One by one, 11 crystals that contain carbon can be calculated with PBE in VASP 6.6.1. The question is which of them has a density of 14.5 g/cm³, within 0.4 g/cm³.

The following table lists the known mean atomic mass of each candidate.

| candidate | mean atomic mass (u) |
|---|---|
| GdB2C2 (P4/mbm) | 41 |
| Ta2CN (P4/nmm) | 97 |
| Hf3Nb5C2N6 (Amm2) | 69 |
| ZrNbCN (Pmmm) | 53 |
| HfTi2Si3C6 (Cm) | 36 |
| Si4Ge4SnC (Cm) | 53 |
| Ta2WC3 (P-3m1) | 97 |
| NbSi4Ge2C3 (P3m1) | 39 |
| ZrNbCN (P4/mmm) | 53 |
| GePbC2 (P-4m2) | 76 |
| CoNiC2 (Amm2) | 35 |

Earlier results for crystals that contain carbon show that those with a higher mean atomic mass mostly have a higher density. This guides the choice of the next candidate.

First up is GePbC2, which gives 8.1 g/cm³. The result lies below the target. We move to a crystal with a higher mean atomic mass, Ta2CN (97 u), and get 14.6 g/cm³. That is close enough to the target to end the search, after two runs, with this crystal.